We look for a crystal among 12 crystals that contain sulfur with a mean nearest-neighbour distance of 2.8802 Å. A deviation of up to 0.0200 Å is accepted. Each candidate is calculated separately with UPET 0.3.1 at the PET-MAD-S 1.6 level.

The mean atomic mass is already known for every candidate. It is listed below.

| candidate | structure | mean atomic mass (u) |
|---|---|---|
| GaIn3S4 | I422 | 67.80 |
| Ga2CdS4 | I-4 | 54.30 |
| Sn6Te2SeS3 | C2/m | 95.22 |
| Li2S | antifluorite | 15.31 |
| Ba2MgWS6 | Fm-3m | 67.52 |
| AlSnS2F | P4/mmm | 45.76 |
| CdSO4 | I-4 | 34.74 |
| In2S3 | I4_1/amd | 65.16 |
| Sn2Pb2SeS3 | P4/mmm | 103.37 |
| ZnAg2SnS4 | I-42m | 66.01 |
| La2TaNbS8 | C2 | 67.35 |
| ZnAu2GeS4 | I-42m | 82.52 |

Earlier results for crystals that contain sulfur show a trend. Those with a higher mean atomic mass mostly have a larger mean nearest-neighbour distance. We use this to guide the choice. We start with Li2S. The result is 2.4635 Å. This is too low. So we pick a crystal with a higher mean atomic mass: AlSnS2F, at 45.76 u. It gives 2.3071 Å. AlSnS2F went the wrong way. The mean atomic mass alone does not decide the outcome. Since the value is too low, we look for a higher mean atomic mass. ZnAu2GeS4 has 82.52 u. It gives 2.3351 Å. Below target. The next choice is Sn2Pb2SeS3, with a higher mean atomic mass of 103.37 u. Its result is 2.9747 Å. The last two results suggest, by a straight line, a mean atomic mass of about 100.29 u. Among those left, Sn6Te2SeS3 is nearest with 95.22 u. It yields 2.8791 Å. This crystal matches the target within the tolerance. The search is done.